# Searching among crystals that contain zinc for a chosen band gap

This section asks which of 10 crystals that contain zinc reaches a band gap of 0.542 eV, to within 0.070 eV. Candidates are calculated one by one with PBEsol in GPAW. Before these calculations, all structures were relaxed with PBE.

The candidates and their known mean atomic masses are listed below.

```
candidate     structure  mean atomic mass (u)
Zn4GaCdOs2         R-3m                103.01
Zn3Be2Te3SeS         Pm                 70.80
HfTiZn2O6          C2/m                 45.31
Zn4TeSeS2            Cm                 66.53
Zn3CdSe2S2           Pm                 66.33
SrZnPdPb2         I-4m2                134.76
Zn2Cd2SeS3           Pm                 66.34
MgZnO2             Pmmn                 30.42
ZnPb2SeS2          P3m1                103.81
Zn2HgSeS2          P3m1                 79.07
```

The choice of candidates rests on earlier results for crystals that contain zinc. In these, the band gap is mostly smaller where the mean atomic mass is higher.

The first candidate, Zn4TeSeS2, gives 0.830 eV. Since the result lies above the target, a crystal with a higher mean atomic mass is taken next: Zn3Be2Te3SeS, at 70.80 u, which gives 0.563 eV. This crystal is therefore the one that was sought.